## GaFe3 (Cu3Au type): which biaxial strain in the (001) plane gave the density we were after

We used GPAW 26.7.0 with PBEsol to work out which biaxial strain in the (001) plane gave GaFe3 (Cu3Au type) a density of 8.308 g/cm³, allowing 0.004 g/cm³ either way. Only the settings -1.5, -0.75, 0, +0.75 and +1.5 % are admissible for the calculations.

We opened with a run at 0 %. It returned 8.319 g/cm³. At this point the value was too high. We knew that stretching a crystal usually lowers its density, so we moved to +1.5 %, which gave 8.286 g/cm³. Going by a straight line through the two latest results, the target sat at roughly +0.50 %. The closest setting on offer was +0.75 %, which came out at 8.300 g/cm³. No available setting gave a result within the tolerance of the target. The two neighbours 0 % and +0.75 % straddled 8.308 g/cm³, and +0.75 % was the closer of them, with 8.300 g/cm³. A straight line through both results crossed the target near +0.43 %.

All of the runs from above are collected in the table below, first to last.

| strain (%) | density (g/cm³) |
|---|---|
| 0 | 8.319 |
| 1.5 | 8.286 |
| 0.75 | 8.300 |